Finding the biaxial strain in the (001) plane at which SnO2 (rutile) reaches a target volume per atom

At which biaxial strain in the (001) plane does the volume per atom of SnO2 (rutile) come to 12.317 Å³, within 0.020 Å³? Calculations with PBEsol, run in Quantum ESPRESSO 7.5, are used to settle this. Runs are possible only at the following settings: 0, +0.75, +1.5 and +2.25 %.

The search begins at 0 %, where the calculation gives 12.188 Å³. It is known that stretching a crystal usually gives it more volume. With the value so far too low, the workflow continues on the side this indicates and calculates +1.5 %, which yields 12.431 Å³. Drawing a straight line through the two most recent results puts the target near +0.80 %, so the next run uses the closest available setting, +0.75 %, and obtains 12.308 Å³. This meets the target within the allowed tolerance, and the search ends with three runs in total.

All of these runs are collected in the following table, in the sequence in which they were carried out.

```json
[
  {"strain (%)": 0, "volume per atom (Å³)": 12.188},
  {"strain (%)": 1.5, "volume per atom (Å³)": 12.431},
  {"strain (%)": 0.75, "volume per atom (Å³)": 12.308}
]
```